For CrWO6 (P4/mmm), the biaxial strain in the (001) plane is varied until the volume per atom comes to 12.1 Å³ within 0.1 Å³. Method: r2SCAN, program: VASP. The available settings are limited to -3, -2, -1 and 0 %.

Run 1, at −1 %: 12.6 Å³. Because stretching a crystal usually gives it more volume, and the value obtained so far is too high, the search was moved to −2 %. This run gave 12.3 Å³. The last two runs, joined by a straight line, put the target near −2.7 %. At −3 %, the nearest available setting, 12.1 Å³ is obtained. This falls within the tolerance, so no further settings were tried.